Dependence of the volume per atom of Si6SnC7 (R3m) on pressure

The target is a volume per atom of 11.16 Å³ for Si6SnC7 (R3m), to within 0.02 Å³. The setting varied is pressure, and each run uses PBE in VASP. Calculations are available only at the following settings: 0, 2, 4 and 8 GPa.

The first run, at 0 GPa, gives 11.28 Å³. At this point the value is too high. From physics, pressure lowers the volume per atom, so 2 GPa comes next, with a result of 11.17 Å³. Here the result is close enough to 11.16 Å³ to fall within the tolerance, which ends the search.